### Finding the pressure that gives CdRh2Sn (Heusler) a chosen Fermi velocity

We want to find the pressure at which the Fermi velocity of CdRh2Sn (Heusler) comes to 3.867 ×10⁵ m/s, to within 0.005 ×10⁵ m/s, and use PBE calculations in Elk for this purpose. The crystal structures used here had been relaxed beforehand with PBEsol. Runs exist for 0, 2.5, 5 and 7.5 GPa and for no other settings, so the question has to be answered on this grid.

At 0 GPa, the starting point, the result is 3.827 ×10⁵ m/s.

Since the first run, made at the end of the range, gave a value that was too low, every setting that could raise it lies on the same side. We take 5 GPa next and find 3.901 ×10⁵ m/s.

The linear estimate from the last two runs is about 2.7 GPa. The nearest available setting is 2.5 GPa, and there the value is 3.865 ×10⁵ m/s.

Since this lies within the tolerance, no further runs are needed. In total the search took three runs.

The runs described above are listed in the next table in the order in which they were made.

| pressure (GPa) | mean Fermi velocity (×10⁵ m/s) |
|---|---|
| 0 | 3.827 |
| 5 | 3.901 |
| 2.5 | 3.865 |